## Screening crystals of space group P6/mmm by volume per atom

The task is to find which of 10 crystals of space group P6/mmm has a volume per atom of 43.6 Å³, to within 0.6 Å³. Calculations with PBE in the unnamed code give the volume per atom of one candidate at a time. The table below lists the mean atomic mass of each candidate, which is already known.

```
candidate	mean atomic mass (u)
BiTe4	143.9
La3Hf2C4	91.3
CoSi4	34.3
CsH4	27.4
Ti4Ru	58.5
Ge2TeO3	53.5
Cu4WS4	62.9
CuSn3	104.9
TaSi5	53.6
Ti3Al2	39.5
```

Earlier results indicate that, within crystals of space group P6/mmm, the volume per atom is mostly larger where the mean atomic mass is higher. This trend guides the selection.

For the first candidate, Ti3Al2, the calculation gives 23.7 Å³. Since the value is too low, the search moves to CuSn3, whose mean atomic mass is higher at 104.9 u. Its result is 29.2 Å³. The value lies below the target, and BiTe4, with a higher mean atomic mass of 143.9 u, comes next. The calculation yields 43.2 Å³. With this result, the search has found the crystal it looks for.